The question for S (Pm-3m) is which share of S replaced by Se puts its lattice parameter a at 2.737 Å, allowing 0.010 Å either way. We find out with AM05 calculations in VASP. Only the settings 0, 25, 75 and 100 % were available for the calculations.

Our first run is at 0 %, and it comes out at 2.540 Å.
Our first run used the outermost setting there is, and the value it gave is too low. That leaves just one side to explore, so we move on to 75 %, which yields 2.732 Å.
Since the result now agrees with the target within the tolerance, no further runs are needed.